Finding the thickness of a film with (10-10) faces at which ZnS (wurtzite) has the desired band gap

The task is to find the thickness of a film with (10-10) faces that gives ZnS (wurtzite) a band gap of 2.227 eV within 0.005 eV. Each run is an LDA calculation in GPAW. Calculations can only be done at 6.5, 9.7, 13 and 16.2 Å.

At 9.7 Å, the first calculation gives 2.272 eV.
That is too high, and one run does not show which way to go, so the second run is at 6.5 Å. It gives 2.346 eV.
Since the result moved the wrong way, the search turns around to 13 Å. The value there is 2.239 eV.
The change was in the right direction but fell short, so I continued to 16.2 Å, which gives 2.227 eV.
That result is within the tolerance of the target, which ends the search.